Which pressure brings the volume per atom of Hf2SnO6 (P-3m1) to 10.440 Å³, within 0.020 Å³? Calculations with PBEsol, done in VASP 6.6.1, settle this. The available settings are 0, 2.5, 5, 7.5 and 10 GPa. No other setting can be run.

First run at 0 GPa. Result: 10.704 Å³. Result so far: too high. From physics, pressure lowers the volume per atom. The search therefore continues with 5 GPa, which gives 10.498 Å³. The last two runs define a straight line. It meets the target near 6.4 GPa. The closest setting is 7.5 GPa, which gives 10.402 Å³. The target 10.440 Å³ falls between two neighbouring settings, 5 GPa and 7.5 GPa. Neither result is within the tolerance. The search stops here. The nearest result comes from 7.5 GPa and is 10.402 Å³. Interpolating linearly, the target would be reached at about 6.5 GPa.